## Finding the biaxial strain in the (100) plane that gives Li4Cu2GeSb (P-4m2) a chosen density

We want the density of Li4Cu2GeSb (P-4m2) to come to 4.88 g/cm³, give or take 0.01 g/cm³, by changing the biaxial strain in the (100) plane. Each run is a calculation with MACE-MPA-0 in MACE. Only the following settings are available for runs: 0, +1.2, +2.4 and +3.6 %.

Starting at 0 %, we find 4.97 g/cm³.
The value so far is too high. Since stretching a crystal usually lowers its density, the next setting should be +1.2 %. The run at +1.2 % gives 4.87 g/cm³.
This result is close enough to the target of 4.88 g/cm³, and we stop here after two runs.
Interpolated between the runs, the value would equal 4.88 g/cm³ at roughly +1.08 %.